## Finding the biaxial strain in the (001) plane that gives W2MoO9 (Cmmm) a chosen minimum direct gap

Which biaxial strain in the (001) plane gives W2MoO9 (Cmmm) a minimum direct gap of 0.86 eV? The tolerance is 0.01 eV. Runs with PBE in VASP settle this. Runs are available only at the following settings: -1, 0, +1 and +2 %.

At 0 % the result is 1.01 eV. The result is too high. A second point is needed to find the direction. At +2 % the value is 0.86 eV. This is close enough to the target. No further runs are needed.